**Which biaxial strain in the (100) plane gives the wanted in-plane stress for NbW2Si3Ge3 (I4mm)**

The question was which biaxial strain in the (100) plane brings the in-plane stress of NbW2Si3Ge3 (I4mm) to -6.57 GPa, give or take 0.90 GPa. I answered it with r2SCAN runs in VASP. The calculations can only be done at -2, -1, +1 and +2 %, so those are the values to pick from.

First I tried +1 %. The result was 3.46 GPa. So far the value is too high. Since more stretching needs more tensile stress, the next setting should be -1 %. It gives -3.77 GPa. A linear estimate from the last two runs puts the target near -1.8 %. I used -2 %, the closest setting available. The result was -8.22 GPa. No setting hits the target. -2 % and -1 % sit next to each other, and -6.57 GPa falls between their results. Neither is close enough. The best is -2 % at -8.22 GPa. Linear interpolation puts the target at about -1.6 %.

The table below lists every run in order.

<table>
<tr><th>strain (%)</th><th>in-plane stress (GPa)</th></tr>
<tr><td>1</td><td>3.46</td></tr>
<tr><td>-1</td><td>-3.77</td></tr>
<tr><td>-2</td><td>-8.22</td></tr>
</table>